At which strain along [001] under uniaxial stress does the transverse strain of TaW3C2N2 (Cm) come to -0.18 %, within 0.04 %? Calculations with PBEsol, run in VASP, are used to find out. The settings open to calculation are limited to -1.6, -0.8, +0.8 and +1.6 %.

Starting at -1.6 %, the result is 0.39 %. At this stage the result is too high. It is known that a crystal that is stretched in one direction usually shrinks across it, so the search moved to -0.8 %, which gave 0.20 %. The last two runs, joined by a straight line, reach the target at approximately +0.80 %. The next run is therefore at +0.8 %, which gives -0.19 %. This meets the target within the tolerance, so the search is complete after three runs.

Below is the full set of runs, listed in the order performed.

| strain (%) | transverse strain (%) |
|---|---|
| -1.6 | 0.39 |
| -0.8 | 0.20 |
| 0.8 | -0.19 |